**Finding the biaxial strain in the (001) plane that gives MnPt7 (Cmmm) a target mean nearest-neighbour distance**

We determine, through calculations with SevenNet-l3i5 in SevenNet, the biaxial strain in the (001) plane at which the mean nearest-neighbour distance of MnPt7 (Cmmm) equals 2.7389 Å within 0.0020 Å. Runs were possible at -1.5, -0.75, 0, +0.75 and +1.5 % and at no other settings, which limits the question to these points.

We begin at 0 %, which yields 2.7270 Å. The value so far was too low. Because stretching a crystal usually moves its atoms apart, the next run used +0.75 %, which gave 2.7339 Å. Following a linear estimate of about +1.29 % from the last two runs, we take the closest available setting, +1.5 %, which gives 2.7391 Å. This lies within the tolerance, so the search ends here.